We look among 15 crystals that contain antimony for a minimum direct gap of 1.7 eV within 0.1 eV, calculating one candidate after another with LDA in VASP. The geometries come from an earlier relaxation with r2SCAN. Known mean atomic mass of each candidate:

| candidate | mean atomic mass (u) |
|---|---|
| K2TaSbO6 (Fm-3m) | 47.69 |
| MgSb2O6 (P4_2/mnm) | 40.42 |
| Ba4Y2ScSbSe10 (Cm) | 93.53 |
| Al4SbAsP2 (R3m) | 45.82 |
| SbO2 (C2/c) | 51.25 |
| K2BiSbO4 (C2) | 59.12 |
| Al2Ga3Sb4As (Imm2) | 82.51 |
| Al4GaSb5 (Imm2) | 78.65 |
| Sr2Sb2S3O2 (C2/m) | 60.77 |
| Al5GaSb2P4 (Cm) | 47.67 |
| BSbO4 (I4_1/amd) | 32.76 |
| Ge2BiSbS5 (Cm) | 70.70 |
| Al3GaSb4 (R3m) | 79.71 |
| CuSbS2 (Pnma) | 62.36 |
| Sr3Si2Sb4 (C2/c) | 89.56 |

For crystals that contain antimony, earlier results link a higher mean atomic mass mostly to a smaller minimum direct gap. The next candidate is picked accordingly.

Start with Al2Ga3Sb4As: 0.2 eV.

Too low, hence Al5GaSb2P4, with mean atomic mass 47.67 u, which is lower. It gives 0.6 eV.

The result is too low. BSbO4, with the lower mean atomic mass of 32.76 u, follows and gives 1.7 eV.

This is the crystal sought. The search took three runs.